The aim is to establish, by PBEsol calculations in VASP, the strain along [001] under uniaxial stress at which the uniaxial stress of GaIn3P4 (Cm) equals 0.95 GPa to within 0.10 GPa. For this study, calculations are possible at -1, -0.5, +0.5 and +1 % and at no other setting.

The initial run was made at −1 % and gave −0.94 GPa. The value so far is too low. Since more stretching needs more tensile stress, the next setting is +0.5 %, on the side this indicates. It gives 0.50 GPa.

A straight line through the last two runs suggests +0.97 %. The nearest setting that can be used is +1 %, giving 0.98 GPa. The result is within tolerance of the target of 0.95 GPa, and the search closes here.